Calculations with r2SCAN, performed in VASP, are used to find the biaxial strain in the (010) plane at which GeSn3O4 (P2_1) has a band gap of 1.575 eV, allowing a deviation of 0.007 eV. Before these calculations, the structures had been relaxed with rev-vdW-DF2. Calculations are available only at the settings -3, -2, -1 and 0 %.

Starting at 0 %, the calculation produces 1.716 eV.

First run: extreme setting, value too high. Only the settings on one side remain, so −2 % comes next. Result: 1.625 eV.

A linear estimate from the last two results places the target near −3.1 %. The closest setting that can be used is −3 %, and it yields 1.573 eV.

This is close enough to the target of 1.575 eV, and the search stops.